# Locating the biaxial strain in the (100) plane at which Si7Ge8Sn (Cm) attains a given strain normal to the plane

Using PBE in the unnamed code, we determined the biaxial strain in the (100) plane required for the strain normal to the plane of Si7Ge8Sn (Cm) to equal -0.87 % within 0.09 %. Runs are available at -2.4, -1.2, +1.2 and +2.4 % and at no other settings.

The first calculation, at -1.2 %, gave 0.45 %. It is known that a crystal that is stretched in a plane usually gets thinner across it. With the current value too high, the search moved to +1.2 %, where the result was -0.42 %. A linear estimate based on the last two runs places the target near +2.4 %. We therefore calculated at +2.4 %, the closest available setting, and obtained -0.83 %. With this value inside the tolerance, the search was concluded.